## Target density of Sr2HfNbO6 (P4/mmm): scan over pressure

Calculations with PBEsol in SIESTA 5.4.2 were used to find the pressure giving Sr2HfNbO6 (P4/mmm) a density of 6.75 g/cm³, within 0.02 g/cm³. The set of settings was fixed in advance at 0, 3, 6 and 9 GPa, so runs could be made at these values only.

At 6 GPa, the first run gave 6.95 g/cm³. The value so far was too high. Since pressure raises the density, the next run used 3 GPa, which gave 6.85 g/cm³. From the last two runs, a linear estimate pointed to about 0.0 GPa. At 0 GPa, the nearest setting available, the result was 6.74 g/cm³. The value lay within the tolerance, which ended the search.

Each run described above appears below, in the order in which it was made.

\begin{tabular}{lr}
\hline
pressure (GPa) & density (g/cm³) \\
\hline
6 & 6.95 \\
3 & 6.85 \\
0 & 6.74 \\
\hline
\end{tabular}